Screening crystals that contain nickel for a target phonon-limited resistivity at 300 K

The goal is a phonon-limited resistivity at 300 K of 11.34 μΩ cm, with a tolerance of 0.50 μΩ cm. We go through 9 crystals that contain nickel one at a time and calculate the phonon-limited resistivity at 300 K with PBEsol in the unnamed plane-wave code.

Earlier calculations give the Drude plasma energy of each candidate, as listed below.

| candidate | structure | Drude plasma energy (eV) |
|---|---|---|
| ZrNi4Cu | F-43m | 3.70 |
| In3NiPd | P3m1 | 5.34 |
| NiPdGe | P4/nmm | 3.34 |
| Al2NiAg | Heusler | 7.11 |
| ZnNiSb | half-Heusler | 6.72 |
| TiAlNiRu | P4mm | 3.62 |
| NiCu3 | Pmmm | 5.99 |
| NiCu3 | P-6m2 | 6.39 |
| NiRu | P4/nmm | 6.95 |

The search draws on earlier results for crystals that contain nickel, which show that a higher Drude plasma energy mostly comes with a lower phonon-limited resistivity at 300 K.

The first candidate is ZnNiSb, with a phonon-limited resistivity at 300 K of 7.66 μΩ cm.

Too low, so we turn to In3NiPd, whose Drude plasma energy of 5.34 eV is lower. It gives 8.27 μΩ cm.

To bring the result up toward the target, we choose a lower Drude plasma energy: ZrNi4Cu with 3.70 eV, giving 14.86 μΩ cm.

The search ends here without a match. The results so far and the search rule place the wanted crystal at Drude plasma energy between 3.70 eV and 5.34 eV, but none of the untried candidates falls in that range. The closest result is that of In3NiPd, at 8.27 μΩ cm.